At which biaxial strain in the (0001) plane does the density of Al2GaN3 (P3m1) reach 4.11 g/cm³, within 0.01 g/cm³? Calculations with PBE+D3(BJ) in GPAW answer this. Settings other than 0, +1, +2 and +3 % are not available.

Starting at 0 % gives 4.17 g/cm³. So far the value is too high, and stretching a crystal usually lowers its density. This points to +2 %, which gives 4.04 g/cm³. The last two runs, joined by a straight line, reach the target at about +0.9 %. The run at +1 %, the nearest setting, yields 4.11 g/cm³. The result is within the tolerance, so the search stops here, after three runs.

The runs are given below in the sequence in which they were performed.

| strain (%) | density (g/cm³) |
|---|---|
| 0 | 4.17 |
| 2 | 4.04 |
| 1 | 4.11 |